The search looked for an electron affinity of 3.968 eV, within 0.040 eV, among 15 films that contain aluminium. Each candidate was calculated in turn in VASP at the HSE06 level. The calculations used structures previously relaxed with PBEsol.

Values of band gap from earlier calculations were available for all candidates and are given below.

| candidate | crystal structure | film | band gap (eV) |
|---|---|---|---|
| Al4C3(11-20) | R-3m | 5.0 Å | 0.89 |
| AlP(110) | – | 10 Å, P at the surface | 1.66 |
| Al2GaAs3(100) | I-4m2 | 10.0 Å | 1.38 |
| Al5Sb3As2(100) | I-4m2 | 8.5 Å | 1.35 |
| Al2PN(11-20) | R3m | 10.3 Å | 1.57 |
| Al4As3N(10-10) | – | 14 Å, N at the surface | 1.65 |
| AlIn4Sb3As2(010) | Cm | 4.5 Å | 1.95 |
| ScAlN2(110) | P4/mmm | 12.9 Å | 2.36 |
| AlH3(11-20) | R-3c | 11.0 Å | 3.12 |
| Al3AsP2(11-20) | P3m1 | 9.8 Å | 1.55 |
| Al5SbAs4(100) | I-4m2 | 8.2 Å | 1.42 |
| AlGa4P5(11-20) | R3m | 7.7 Å | 1.92 |
| AlGaInAs3(11-20) | P3m1 | 4.1 Å | 2.35 |
| Al2GaSb3(010) | Imm2 | 19.6 Å | 1.23 |
| Al2S3(10-10) | R-3c | 5.2 Å | 3.97 |

In earlier results for films that contain aluminium, those with a larger band gap tended to have a smaller electron affinity. Candidates were chosen with this in mind.

Al2GaAs3(100) was calculated first. Its electron affinity was 4.269 eV. The value lay above the target, so AlP(110), with a larger band gap (1.66 eV), followed. It gave 4.547 eV. The value for AlP(110) ran against the rule of thumb. The band gap was therefore not the only factor. To bring the value down, ScAlN2(110) was calculated next, its band gap being 2.36 eV and thus larger. The result was 1.902 eV. The straight line through the last two points reached the target at a band gap near 1.81 eV. The next candidate was therefore AlGa4P5(11-20), whose band gap is 1.92 eV. It gave 3.963 eV. This crystal matched the target of 3.968 eV, and the search was ended after four runs.